## Selecting from crystals that contain tellurium by band gap

This section searches 9 crystals that contain tellurium for one with a band gap of 1.19 eV, within 0.09 eV, calculating one candidate at a time with DD-RSH-CAM in VASP 6.6.1. With r2SCAN+D3(BJ), the crystal structures had been relaxed prior to the calculations reported here.

Known values of mean atomic mass for all candidates:

| candidate | structure | mean atomic mass (u) |
|---|---|---|
| Te2C | R-3c | 89.1 |
| Te2C | Pnma | 89.1 |
| Bi4Te4SeS | P2/m | 145.7 |
| PTeH2C8F3 | P-1 | 20.9 |
| AsTeI | P3m1 | 109.8 |
| Bi2Te2S | R-3m | 141.0 |
| TeCO | R3m | 51.9 |
| Te2C | Pbcn | 89.1 |
| BeTe | P-3m1 | 68.3 |

Since earlier results for crystals that contain tellurium show a smaller band gap mostly where the mean atomic mass is higher, the candidates are chosen with this in mind. Starting with BeTe, the calculation gives 2.81 eV. For AsTeI, chosen for its higher mean atomic mass of 109.8 u after a result that was too high, the calculation gives 1.34 eV. With the value above the target, Bi2Te2S is tried next for its higher mean atomic mass of 141.0 u. The result is 0.62 eV. No untried candidate has a mean atomic mass between 109.8 u and 141.0 u, which is where the results and the search rule place the wanted crystal. The search therefore stops here. Of the crystals computed, AsTeI came closest, with 1.34 eV.